For GaInSbAs (Cm), the pressure is sought at which the volume per atom equals 27.888 Å³, with a tolerance of 0.050 Å³. The values are obtained from calculations with PBEsol in VASP 6.6.1. The set of permitted settings comprises 0, 0.5, 1, 1.5 and 2 GPa and nothing beyond these.

A first calculation is carried out at 1.5 GPa and returns 27.661 Å³. It is known that pressure lowers the volume per atom. As the value at this stage is too low, the search proceeds to 0.5 GPa, which gives 28.154 Å³. A straight line through the last two runs reaches the target at about 1.04 GPa. The nearest available setting is 1 GPa, which gives 27.902 Å³. With 27.902 Å³ at 1 GPa, the target is reached. The search thus concluded after three runs.

For reference, the runs are tabulated below in the order of their execution.

| pressure (GPa) | volume per atom (Å³) |
|---|---|
| 1.5 | 27.661 |
| 0.5 | 28.154 |
| 1 | 27.902 |